# Matching a wanted surface energy within films with (10-10) faces

We search 14 films with (10-10) faces for a surface energy of 1.70 J/m², within 0.07 J/m². Each candidate is calculated in turn with SevenNet-0 in SevenNet 0.13.0. For each candidate, the mean nearest-neighbour distance is known from earlier work. The table collects these results.

| candidate | crystal structure | film | mean nearest-neighbour distance (Å) |
|---|---|---|---|
| TiGaNi(10-10) | P-62m | 11.6 Å | 2.47 |
| Zr2CN(10-10) | R-3m | 3.8 Å | 2.16 |
| YSc2N3(10-10) | P-3m1 | 11.3 Å | 2.15 |
| ZrMoP(10-10) | P-62m | 17.9 Å | 2.57 |
| Fe2Si(10-10) | P-3m1 | 13.6 Å | 2.34 |
| GaAgO2(10-10) | R-3m | 4.3 Å | 2.00 |
| Li5Mg(10-10) | P-62m | 13.7 Å | 2.98 |
| InN(10-10) | wurtzite | 6.1 Å | 2.09 |
| GaP(10-10) | wurtzite | 13.3 Å | 2.35 |
| MoP(10-10) | NiAs type | 5.5 Å | 2.44 |
| Zr2NbN3(10-10) | P-3m1 | 11.0 Å | 2.18 |
| WB3(10-10) | R-3m | 7.5 Å | 1.85 |
| Cu3Sn(10-10) | P6_3/mmc | 9.7 Å | 2.58 |
| CoNi(10-10) | R-3m | 5.6 Å | 2.42 |

The choice follows a trend seen in earlier results for films with (10-10) faces. Those with a larger mean nearest-neighbour distance mostly have a lower surface energy.

1. The first candidate is YSc2N3(10-10). Its surface energy comes out at 2.42 J/m².
2. The value exceeds the target. A larger mean nearest-neighbour distance is called for. MoP(10-10) has 2.44 Å and gives 1.09 J/m².
3. A linear estimate from the last two results points to a mean nearest-neighbour distance near 2.31 Å. The closest remaining candidate is Fe2Si(10-10) (2.34 Å). Its result is 1.74 J/m².

This meets the target of 1.70 J/m², so the search ends here.